For ZnCdO2 (P4/mmm) I look for the strain along [001] under uniaxial stress that brings the maximum zone-centre phonon frequency without LO shift to 459.55 cm⁻¹ within 2.00 cm⁻¹. The runs are PBEsol calculations done in SIESTA 5.4.2. Calculations can be done at 0, +1.2, +2.4 and +3.6 % and at no other settings.

I start at +3.6 % and obtain 447.44 cm⁻¹. I began at an extreme setting, and the value came out too low. That leaves the settings on a single side, and of these I take +2.4 % next. The result is 448.37 cm⁻¹.

The direction was right but the step too short. At +1.2 %, further on, the result is 459.63 cm⁻¹. This meets the target of 459.55 cm⁻¹ within the tolerance, so no further run is needed. By interpolating between the runs I estimate that exactly 459.55 cm⁻¹ is reached at about +1.21 %.